At which biaxial strain in the (100) plane does the density of HfPtS4 (P2/m) reach 7.42 g/cm³, within 0.01 g/cm³? Calculations with SevenNet-0+D3(BJ) in SevenNet 0.13.0 answer this. We can run the calculation at -0.75, 0, +0.75 and +1.5 % only.

At 0 %, the first run gives 7.38 g/cm³.

The current value is too low. Physics tells us that stretching a crystal usually lowers its density. This points to −0.75 %, which gives 7.43 g/cm³. The result is close enough to 7.42 g/cm³. The search ends after two runs.